At which strain along [11-20] under uniaxial stress does the density of HfSe2 (CdI2 type) reach 7.787 g/cm³ within 0.008 g/cm³? Determined by calculations with PBE+D3(BJ) in GPAW. Calculations can be run at -1.6, -0.8, 0, +0.8 and +1.6 % and at no other settings.

Run 1 at 0 %: 7.704 g/cm³. -1.6 % comes next, because the value is too low and stretching a crystal usually lowers its density. It yields 7.786 g/cm³. The search is complete after two runs, as this result lies within tolerance.